I wanted to find the pressure at which PdTe2 (CdI2 type) has a volume per atom of 24.61 Å³, give or take 0.06 Å³, and used r2SCAN in the unnamed plane-wave code to get there. I can only run the calculations at 0, 1, 2 and 3 GPa, so the answer has to come from one of those settings.

First I tried 0 GPa. That gives 25.11 Å³.

At this point the value is too high. Since pressure lowers the volume per atom, I moved to 1 GPa, which gave 24.62 Å³.

This is close enough to 24.61 Å³, so no further runs were needed.